## Solving for share of S replaced by Se: the effective electron mass of HgSbS3 (single layer)

The task: find the share of S replaced by Se at which HgSbS3 (single layer) has an effective electron mass of 0.36 mₑ, to within 0.01 mₑ. We compute with PBEsol in VASP. Only 0, 33.3, 66.7, 83.3 and 100 % are available as settings for the runs.

We begin with 66.7 %. The result is 0.20 mₑ. The result lies below the target. To find the direction, we run at 100 %, which yields 0.13 mₑ.

The value drifts away from the target, so we switch to 0 %. The result is 0.35 mₑ. That is close enough to the target 0.36 mₑ, and the search ends. It takes three runs in total.